### Finding the strain along [100] under uniaxial stress that gives NiPtSi2 (Pmn2_1) its target volume per atom

This memo tracks a search: for NiPtSi2 (Pmn2_1), what strain along [100] under uniaxial stress brings the volume per atom to 13.499 Å³ within 0.008 Å³? Each run uses PBEsol in VASP 6.6.1. The choice is restricted to the settings we can actually run, which are -1.2, 0, +1.2 and +2.4 %.

First up is 0 %, giving 13.442 Å³. So far the result is too low. We know that stretching a crystal usually gives it more volume, so that points to +1.2 % as the next setting. It gives 13.482 Å³. We are heading the right way, just not far enough yet. At +2.4 % the result is 13.523 Å³. Bottom line: no available setting meets the tolerance. The results for neighbours +1.2 % and +2.4 % sit on either side of 13.499 Å³. The nearer one is +1.2 %, at 13.482 Å³, and a straight-line fit between the two reaches the target at about +1.7 %.